# Si4SnC5 (I-4m2): adjusting the share of Si replaced by Ge to obtain a set volume per atom

This search looked for the share of Si replaced by Ge that gave Si4SnC5 (I-4m2) a volume per atom of 12.56 Å³, within 0.05 Å³. The volume per atom was calculated with GFN1-xTB, using tblite. The only settings at which runs could be carried out were 0, 25, 62.5, 87.5 and 100 %.

A first run was made at 25 %. It gave 11.85 Å³. The value was below the target. Since one run could not show the direction, a second run was made at 0 %, which gave 11.66 Å³. The direction was wrong. A run on the other side, at 87.5 %, gave 12.43 Å³. The change went the right way but fell short of the target, so I went further, to 100 %. It gave 12.56 Å³. The result was within the tolerance, and the search ended here after four runs.